The task is to find, among 8 crystals of space group I4/mmm, a crystal whose density of states near the Fermi level is 0.23 states/eV per atom within 0.01 states/eV per atom. The calculations use vdW-DF-cx in VASP 6.6.1. They are done one candidate at a time. The atomic positions and cells had already been relaxed with PBEsol. We already know the mean atomic mass of every candidate. It is listed below:

\begin{tabular}{lr}
\hline
candidate & mean atomic mass (u) \\
\hline
CaCo2As2 & 62 \\
YC2 & 38 \\
Ta2V & 138 \\
BaPd2As2 & 100 \\
ZrGa3 & 75 \\
MoSi2 & 51 \\
LaC2 & 54 \\
LuC2 & 66 \\
\hline
\end{tabular}

Among crystals of space group I4/mmm, a higher mean atomic mass mostly goes with a higher density of states near the Fermi level. Earlier results show this. It guides which candidate to try next.

1. The first candidate is ZrGa3. Its density of states near the Fermi level comes out as 0.28 states/eV per atom.
2. The last result is too high. So the next candidate has a lower mean atomic mass: LuC2, at 66 u. It gives 0.23 states/eV per atom.

That crystal meets the target of 0.23 states/eV per atom. The search ends after two runs.